For AlGa2N3 (Cm), the strain along [100] under uniaxial stress is sought at which the volume per atom equals 11.15 Å³ to within 0.01 Å³. The runs use PBEsol in VASP. Calculations can be done at -1.5, 0, +1.5 and +3 % and at no other setting.

The first value, obtained at 0 %, is 11.06 Å³. It is known that stretching a crystal usually gives it more volume. With the current value too low, the search continues at +1.5 %, which yields 11.15 Å³. The result lies close enough to 11.15 Å³, so the search stops after two runs.